In this part we want to find which of 12 crystals that contain zinc has a minimum direct gap of 2.6 eV, within 0.1 eV. The minimum direct gap is calculated for one candidate at a time with PBEsol in the unnamed code. We start from the formation energies of the candidates, which were calculated before:

```
candidate,structure,formation energy (eV/atom)
Zn5Se4S,R3m,-0.69
ZnS,wurtzite,-0.83
MgZn2Te3,Imm2,-0.53
HfZn2SnO6,R3,-2.07
CaMg2ZnCd2Se6,Cm,-0.97
Sr2ZnMoO6,I4/m,-2.43
ZrZnN2,P3m1,-1.02
Mg3Zn3SeS5,P3m1,-1.08
ZnSi2GeO7,C2,-2.25
Mg5ZnO6,Amm2,-2.49
K2ZnCdP2,P-6m2,-0.37
Zn3BeSeS3,R3m,-0.83
```

Among crystals that contain zinc, earlier results show that a smaller minimum direct gap is mostly found where the formation energy is higher. This guided our choice. First we calculated CaMg2ZnCd2Se6: 1.5 eV. The result is too low. ZnSi2GeO7, with a formation energy of -2.25 eV/atom, is a candidate with a lower formation energy, and it gives 3.6 eV. This is higher than we want, so we went to ZrZnN2, whose formation energy of -1.02 eV/atom is higher. We get 2.6 eV. That is close enough, so this is the one.